# On the strain along [001] under uniaxial stress required for a prescribed uniaxial stress of YTaO4 (P2/c)

The aim is to identify the strain along [001] under uniaxial stress for which YTaO4 (P2/c) exhibits a uniaxial stress of 2.42 GPa within 0.50 GPa. The calculations employ PBEsol as implemented in VASP. In the present work, only the settings -2, -1, +1 and +2 % were accessible to calculation.

At +2 %, the first result is 4.65 GPa.

The current value is too high. As more stretching needs more tensile stress, the appropriate next setting is -1 %, for which the calculation returned -2.39 GPa.

The straight line through the preceding two runs meets the target at roughly +1.0 %. At the nearest available setting, +1 %, the result is 2.35 GPa.

The result agrees with the target of 2.42 GPa within the tolerance, which concludes the search.